Which pressure brings the lattice parameter c of TaCuAg2Te4 (P-42m) to 5.9361 Å, within 0.0100 Å? r2SCAN calculations in the unnamed code give the answer. The only available settings are 0, 1.5, 3 and 6 GPa.

The first run, at 0 GPa, gives 6.0359 Å. The current result is too high. This points to 1.5 GPa, because pressure usually shortens the lattice parameters, and the run at 1.5 GPa gives 5.9386 Å. With this result inside the tolerance, the search is complete.